The search covers 14 films with (110) faces that contain fluorine. The goal is an electron affinity of 1.30 eV within 0.10 eV, calculated for each candidate in turn with PBEsol in GPAW 26.7.0.

Earlier calculations give the mean nearest-neighbour distance for every candidate. We collect these values in the following table.

| candidate | crystal structure | film | mean nearest-neighbour distance (Å) |
|---|---|---|---|
| TiInF4(110) | P-43m | 7.2 Å | 1.9421 |
| SrF2(110) | fluorite | 14.3 Å | 2.4538 |
| K2AgF3(110) | – | 11 Å, Ag at the surface | 2.4735 |
| KF(110) | rock salt | 7.5 Å | 2.5380 |
| CsBrF(110) | I4/mmm | 12.1 Å | 2.5709 |
| NaF(110) | rock salt | 6.6 Å | 2.2369 |
| Cs5Cl3F2(110) | – | 14 Å, F at the surface | 3.2253 |
| NaTlGeF6(110) | F-43m | 8.8 Å | 1.9603 |
| K2NaF3(110) | – | 11 Å, Na at the surface | 2.4433 |
| Cs2SiF6(110) | Fm-3m | 6.3 Å | 2.0114 |
| CsF(110) | rock salt | 17.1 Å | 2.8842 |
| Cs2NaFeF6(110) | Fm-3m | 12.3 Å | 2.1914 |
| Cs2InAgF6(110) | Fm-3m | 9.6 Å | 2.2961 |
| LaVN2F2(110) | Imma | 10.7 Å | 1.8728 |

The choice follows a trend from earlier results for films with (110) faces that contain fluorine. Where the mean nearest-neighbour distance is larger, the electron affinity is mostly smaller. The first candidate is NaTlGeF6(110), and its electron affinity comes out as 2.39 eV. Too high, so you choose NaF(110), whose mean nearest-neighbour distance is larger at 2.2369 Å. The calculation gives 1.33 eV. That matches the target of 1.30 eV, and the search ends after two runs.